## Searching among crystals of three elements for a chosen volume per atom

We look for a crystal with a volume per atom of 13.67 Å³, within 0.50 Å³, among 12 crystals of three elements. Each candidate is calculated separately with PET-OMAD-S, using UPET.

The table below gives the known mean atomic mass of every candidate.

```
candidate,mean atomic mass (u)
ZrTi3O8 (I-42m),30.23
GaIn2P3 (P3m1),65.38
Cd5SeS4 (Cm),76.93
Zr3N2O3 (Cmcm),43.71
CdPt2Sn (P-6m2),155.32
ZnAg6Sn (Pmm2),103.91
ScTi6V (P-6m2),47.89
Na2HgSn (F-43m),91.32
Ni8WMo (P4/m),74.93
HfWO5 (Amm2),63.19
Cd4Se3S (Pm-3m),89.83
TaVO5 (Pm),44.56
```

In earlier results for crystals of three elements, candidates with a higher mean atomic mass have mostly had a larger volume per atom. This is used here to narrow the choice.

The first candidate is Na2HgSn, and its volume per atom comes out as 23.36 Å³.

Since the last result is too high, ZrTi3O8 is chosen next for its lower mean atomic mass of 30.23 u. The calculation gives 10.09 Å³.

A straight line through the last two results puts the target at a mean atomic mass of about 46.71 u. Of the candidates left, ScTi6V (47.89 u) comes nearest, and it gave 16.82 Å³.

Joining the last two results with a straight line points to a mean atomic mass of about 39.62 u. Among those still untried, Zr3N2O3 (43.71 u) is nearest, and its result is 14.09 Å³.

The result falls within the tolerance, so this crystal is the one sought, found after four runs.